The question is at which biaxial strain in the (110) plane the mean nearest-neighbour distance of ZnCo3Ni3Pd (P4mm) reaches 2.473 Å, within 0.002 Å. Calculations with CHGNet 0.3.0 in the chgnet package answer it. Runs are possible only at the following settings: -1.5, -1, -0.5 and 0 %.

The search starts at 0 %. The result is 2.493 Å. The last result was too high. It follows from physics that stretching a crystal usually moves its atoms apart. The search accordingly proceeds to -1 %. The run gives 2.472 Å. The condition is fulfilled. No further runs are needed. By interpolation, the setting for exactly 2.473 Å is about -0.952 %.